At which biaxial strain in the (001) plane does the volume per atom of AlInBi2 (P-4m2) reach 36.73 Å³, within 0.05 Å³? Calculations with PBE in ABINIT answer this. Runs can be made at 0, +0.8, +1.6 and +2.4 % only.

At 0 %, the first result is 36.58 Å³. The result so far was too low. Since stretching a crystal usually gives it more volume, the next run used +1.6 %. It gave 37.12 Å³. By a linear estimate, the target lies at about +0.44 %. The run is made at +0.8 %, the nearest possible setting. It yields 36.85 Å³. No available setting met the tolerance. The target of 36.73 Å³ lies between the results for 0 % and +0.8 %, but neither is close enough. The closer result came from +0.8 %, with 36.85 Å³. A straight line between the two results reaches 36.73 Å³ at about +0.44 %.

A full list of the runs follows. The table keeps the order in which they were made.

```
strain (%)  volume per atom (Å³)
0                          36.58
1.6                        37.12
0.8                        36.85
```